The question was which of these 13 crystals that contain zinc has a formation energy of -1.13 eV/atom, give or take 0.07 eV/atom. I ran the candidates one by one with PBEsol in VASP 6.6.1. The table lists the mean nearest-neighbour distance of every candidate. These values come from earlier calculations.

\begin{tabular}{lrr}
\hline
candidate & structure & mean nearest-neighbour distance (Å) \\
\hline
Zn4Te2SeS & C2/m & 2.623 \\
Zn5HgTeSe5 & P3m1 & 2.475 \\
Zn3SO2 & Cmc2\_1 & 2.039 \\
Zn2AlAgSe4 & I-42m & 2.437 \\
Mg6Zn4CdHgO12 & P1 & 1.987 \\
Mn3Zn4Cr & P4/mmm & 2.560 \\
ZnPb3SeS3 & Pm & 2.574 \\
Zn6Se5S & P3m1 & 2.409 \\
MgZnMo2O8 & P2 & 1.858 \\
KLiZnS2 & I-4m2 & 2.573 \\
Sc3Zn & Cu3Au type & 3.065 \\
MgZn2CdTe4 & P3m1 & 2.676 \\
MnZnCd2O4 & P3m1 & 2.046 \\
\hline
\end{tabular}

For crystals that contain zinc, earlier results show a clear trend. A larger mean nearest-neighbour distance usually means a higher formation energy. So I picked candidates with that in mind. The first candidate was ZnPb3SeS3. Its formation energy came out at -0.43 eV/atom. That is too high, so I picked a crystal with a smaller mean nearest-neighbour distance: MnZnCd2O4, at 2.046 Å. It gave -1.16 eV/atom. This one fits, so I stopped here.